The target is a lattice parameter a of 3.1292 Å for Ta2NbW2C5 (R-3m), to within 0.0010 Å. Runs with PBE in SIESTA 5.4.2 at different values of the pressure are used to locate it. The available settings for this search are 0, 2.5, 5, 7.5 and 10 GPa, so the answer has to be taken from these alone.

The first run, at 0 GPa, gives 3.1409 Å.

With the value too high, the choice of the next setting follows from the fact that pressure usually shortens the lattice parameters. Accordingly, 5 GPa is tried next, and it yields 3.1260 Å.

Since the results at 0 GPa and 5 GPa bracket the target, we try 2.5 GPa, which lies in between, and obtain 3.1332 Å.

Since the settings 2.5 GPa and 5 GPa are neighbours and their results bracket the target of 3.1292 Å without either falling within the tolerance, no available setting satisfies the requirement. The closest is 5 GPa, which gives 3.1260 Å. A straight-line estimate puts the target at about 3.9 GPa.